## Finding the thickness of a film with (11-20) faces that gives MgTe (wurtzite) the wanted minimum direct gap

The aim here is to find the thickness of a film with (11-20) faces at which MgTe (wurtzite) has a minimum direct gap of 3.047 eV, to within 0.020 eV, using PBEsol in VASP. The choice is restricted to the settings 4.6, 6.8, 9.1 and 11.4 Å, since runs are possible at these values only.

A first calculation at 9.1 Å yields 2.682 eV. The result lies below the target. To learn which way to go, we add a run at 6.8 Å, which gives 2.708 eV. The last step went the right way but not far enough, so we continue to 4.6 Å. It gives 3.042 eV. This is close enough to the target of 3.047 eV, within the tolerance, and the search ends after three runs.